### Density of states near the Fermi level across crystals that contain cobalt: search for a target value

Among 12 crystals that contain cobalt, we look for a density of states near the Fermi level of 1.117 states/eV per atom, to within 0.030 states/eV per atom, running PBE in CP2K for one candidate after another. Geometries come from an earlier relaxation with PBEsol.

Known values of mean atomic mass for the candidates are as follows.

```
candidate  structure  mean atomic mass (u)
FeCo3           Cmmm                  58.2
CrCoB8          P2/m                  19.7
Fe2CoNiB4         Pm                  34.1
CoPtRuSi6       P3m1                  58.2
CoCuSi4         R-3m                  39.1
Al5Co2Pt3       Cmmm                  83.8
TiAlCoCu        P4mm                  49.3
CrCo3Si4          R3                  42.6
CoRu7         P4/mmm                  95.8
CoSiGe         P-62m                  53.2
CoNiSi4         R-3m                  38.3
Mn2Fe3Co        P3m1                  56.1
```

For crystals that contain cobalt, a higher mean atomic mass has mostly gone with a higher density of states near the Fermi level in earlier results. The choice is guided by that. A first calculation, for FeCo3, returns 0.928 states/eV per atom. Below target, so the search moves to a higher mean atomic mass: Al5Co2Pt3 at 83.8 u gives 0.421 states/eV per atom. Contrary to the rule of thumb, Al5Co2Pt3 takes the result away from the target, showing that mean atomic mass is not the whole story. Searching continues. Since the result falls short of the target, CoRu7 follows, with a higher mean atomic mass of 95.8 u, and yields 1.118 states/eV per atom. This is the crystal that was looked for. It meets 1.117 states/eV per atom, and the search needed three runs.